Among 17 point defects in crystals that contain chlorine, we look for one whose defect formation energy equals 4.9 eV, within 0.2 eV, calculating one candidate after another with PBE in GPAW.

Earlier calculations provide the following values of the outward shift of the neighbours for the candidates.

```
candidate  crystal structure                                                                  defect  mean outward shift of neighbours (Å)
LiCl               rock salt                                            Cl vacancy, cell of 53 atoms                                 -0.02
KNaCl2                  R-3m                                            Na vacancy, cell of 27 atoms                                  0.22
BaCl2                   Pnma                             Cl vacancy (12-fold site), cell of 23 atoms                                 -0.07
CsK3Cl4                Pm-3m                              Cl vacancy (next to 6 K), cell of 31 atoms                                  0.08
Cs2PdCl4              P4/mmm                                            Pd vacancy, cell of 27 atoms                                  0.44
NaAgCl2                 P2/m                              Na vacancy (site 2 of 2), cell of 23 atoms                                  0.06
Li2BrCl                 R-3m                                     Br-on-Cl antisite, cell of 28 atoms                                  0.08
Rb2TeCl6               Fm-3m                                            Te vacancy, cell of 35 atoms                                  0.41
Li5PCl2                 P2/m                              Li vacancy (site 1 of 5), cell of 31 atoms                                 -0.10
Na3BrCl2               P-6m2                                     Cl-on-Br antisite, cell of 24 atoms                                 -0.06
BaClF                 P4/nmm                                             F vacancy, cell of 23 atoms                                  0.03
NaLiBrCl                 R3m                                            Br vacancy, cell of 27 atoms                                 -0.02
Li5CuCl6                P3m1                              Li vacancy (site 3 of 5), cell of 35 atoms                                  0.17
Li4BrCl3                Cmmm             Cl-on-Li antisite (next to 1 Br and 5 Cl), cell of 32 atoms                                  0.18
Cs3RbCl4                Cmmm                       Rb-on-Cs antisite (site 2 of 2), cell of 32 atoms                                 -0.05
CaClF                      –                        F vacancy (site 1 of 3), sheet, cell of 35 atoms                                  0.08
Tl3Br2Cl               P-6m2  Cl vacancy, −2.4% biaxial strain in the (0001) plane, cell of 23 atoms                                 -0.08
```

Among point defects in crystals that contain chlorine, a larger outward shift of the neighbours mostly goes with a higher defect formation energy, according to earlier results. The search uses this to choose among the candidates.

The search begins with the Cl vacancy in LiCl. Its defect formation energy comes out at 0.8 eV. To bring the result up toward the target, we choose a larger outward shift of the neighbours: the Na vacancy in KNaCl2 with 0.22 Å, giving 4.9 eV. The search therefore ends with this crystal as the one sought.